I searched for the pressure at which the lattice parameter a of GeTe (R3m) comes to 4.189 Å, with a tolerance of 0.004 Å, running PBE in CP2K. Keep in mind that I can only compute at 0, 1, 2, 3 and 4 GPa.

At 4 GPa the first calculation gives 4.161 Å. The result so far is too low, and pressure usually shortens the lattice parameters. That points to 3 GPa, and the run there gave 4.180 Å. That step went the right way but not far enough, so I went further, to 2 GPa. It gives 4.201 Å. I ended up bracketing 4.189 Å between 2 GPa and 3 GPa. These are adjacent settings and neither gets within the tolerance. Of the two, 3 GPa comes closest at 4.180 Å, and linear interpolation puts the target at about 2.6 GPa.